Finding the strain along [100] under uniaxial stress that gives Cd2SeS (P-4m2) a wanted density

The task: find the strain along [100] under uniaxial stress at which Cd2SeS (P-4m2) has a density of 5.303 g/cm³, to within 0.006 g/cm³. Each run is a Stillinger-Weber calculation in LAMMPS. Keep in mind that runs can be done at -1, 0, +1 and +2 % and nowhere in between.

Start with 0 %: the result is 5.315 g/cm³. Because stretching a crystal usually lowers its density, a value that is too high points to +1 %. That run gives 5.287 g/cm³. The target of 5.303 g/cm³ lies between the results for 0 % and +1 %, yet both miss the tolerance. We therefore report 0 %, the closer one, with 5.315 g/cm³. Drawing a line between the two results, we would reach the target near +0.4 %.